Candidates: 10 crystals of space group Pmmm. Wanted: a minimum optical phonon frequency of 139.50 cm⁻¹, tolerance 4.00 cm⁻¹. The minimum optical phonon frequency is computed candidate by candidate with LDA in the unnamed plane-wave code.

The following table gives the mean nearest-neighbour distance of each candidate. All values come from earlier calculations.

```
candidate  mean nearest-neighbour distance (Å)
ZrTi2VSi4                                 2.55
InNiCuPd                                  2.62
MnAlNiRh                                  2.50
NiCuPdSb                                  2.63
Mn2FeCo                                   2.37
MnGaNiRh                                  2.52
MnAlNiAu                                  2.61
MnInNiRh                                  2.62
MnAlNiIr                                  2.53
MnZnNiRh                                  2.50
```

For crystals of space group Pmmm, earlier results link mean nearest-neighbour distance and minimum optical phonon frequency. A larger mean nearest-neighbour distance mostly means a lower minimum optical phonon frequency. The next candidate is chosen on that basis. MnAlNiRh is calculated first. It gives 167.94 cm⁻¹. The result is above the target. ZrTi2VSi4 has a larger mean nearest-neighbour distance (2.55 Å) and is tried next. It gives 64.26 cm⁻¹. That is too low. Next comes a crystal with a smaller mean nearest-neighbour distance: MnGaNiRh, at 2.52 Å. It gives 139.66 cm⁻¹. The target was 139.50 cm⁻¹. This crystal meets it. No further candidates are needed.